Our aim is a maximum zone-centre phonon frequency without LO shift of 554.3 cm⁻¹ for WO3 (ReO3 type), within 0.7 cm⁻¹. The setting to vary is the biaxial strain in the (001) plane, and each run is a PBEsol calculation in GPAW. Runs can be done at 0, +1, +2 and +3 %, but not at any setting in between or beyond.

The search begins at 0 %, with a result of 563.0 cm⁻¹. The first run used the setting at one end of the range, and its value came out too high. That leaves only settings on one side, so the next run uses +2 %. It gives 554.7 cm⁻¹. That meets the target of 554.3 cm⁻¹. The search is complete after two runs.